The question is at which biaxial strain in the (0001) plane the mean nearest-neighbour distance of SiGe2Sn (P3m1) comes to 2.4865 Å, within 0.0020 Å. It was answered by calculations with PBEsol using VASP 6.6.1. Runs are restricted to the settings -1.5, -0.75, 0, +0.75 and +1.5 %.

A first run was made at +0.75 % and gave 2.4833 Å. Because stretching a crystal usually moves its atoms apart, a value that is too low indicates on which side the next setting should lie. Accordingly, +1.5 % was tried, with a result of 2.4908 Å. The search ended without a suitable setting. The target of 2.4865 Å lies between the results for the neighbouring settings +0.75 % and +1.5 %, but neither is within the tolerance. The closer of the two is +0.75 %, with 2.4833 Å, and a straight line between the two results reaches the target at about +1.07 %.